Let me now determine at which pressure the minimum optical phonon frequency of Li2O (antifluorite) equals 489.76 cm⁻¹ to within 4.00 cm⁻¹. I calculate it with PBEsol, running VASP. The runs I have available cover 0, 2, 4 and 8 GPa and nothing in between.

My first calculation is at 8 GPa. It gives 520.95 cm⁻¹. My first run used a setting at one end of the range, and the value came out too high. That leaves settings on one side only, so I try 2 GPa next, which gives 469.93 cm⁻¹. If the value changed linearly, the target would be reached at about 4.3 GPa. The closest available setting is 4 GPa. It gives 487.94 cm⁻¹. That meets the target 489.76 cm⁻¹ within the tolerance, and I stop.

For reference, here are all of these runs in the order I carried them out.

| pressure (GPa) | min. optical phonon at Γ (cm⁻¹) |
|---|---|
| 8 | 520.95 |
| 2 | 469.93 |
| 4 | 487.94 |